We searched among 9 films with (010) faces that contain selenium for one with a surface energy of 0.552 J/m², within 0.007 J/m², calculating the surface energy with MACE-MPA-0+D3(BJ) in MACE 0.3.16 for one candidate at a time. Earlier calculations provide the mean nearest-neighbour distance for each candidate, and these values are collected in the following table.

| candidate | crystal structure | film | mean nearest-neighbour distance (Å) |
|---|---|---|---|
| Na2SeO4(010) | Fddd | 12.9 Å | 1.8579 |
| InCdAgSe3(010) | Cm | 6.4 Å | 2.5755 |
| InSe(010) | Pnnm | 16.6 Å | 2.6962 |
| InCuSeS(010) | Cc | 12.2 Å | 2.3564 |
| Cu2GeSe3(010) | Cc | 17.9 Å | 2.3734 |
| LiInSe2(010) | Pna2_1 | 8.6 Å | 2.5165 |
| Cd4Te2SeS(010) | Cm | 6.6 Å | 2.6174 |
| Zn4CdTeSe4(010) | Imm2 | 8.2 Å | 2.4720 |
| BaPSe3(010) | P2_1/c | 12.2 Å | 2.4290 |

Since earlier results for films with (010) faces that contain selenium show that a lower surface energy is mostly found where the mean nearest-neighbour distance is larger, the search was directed accordingly.

The initial calculation, for Na2SeO4(010), gives 0.673 J/m². The value exceeds the target, and we therefore selected InCuSeS(010), whose mean nearest-neighbour distance of 2.3564 Å is larger. Its calculation gives 0.608 J/m². As the value lies above the target, the search continued with LiInSe2(010), which has a larger mean nearest-neighbour distance of 2.5165 Å and gives 0.557 J/m². Its value matches the target of 0.552 J/m² within the tolerance, so this is the crystal that was sought.